Finding the share of Sb replaced by P at which InSb (I-4m2) has the desired mean nearest-neighbour distance

At what share of Sb replaced by P does the mean nearest-neighbour distance of InSb (I-4m2) reach 2.723 Å, within 0.010 Å? This is determined by calculations with r2SCAN in the unnamed code. Runs may be made at 0, 33.3, 66.7 and 100 %. No other settings are possible.

Starting at 66.7 %, the result is 2.623 Å.

As the value is below the target and one run cannot show the direction, the next run is at 33.3 %. The result is 2.719 Å.

Since this is within the tolerance, the search is closed, having taken two runs in total.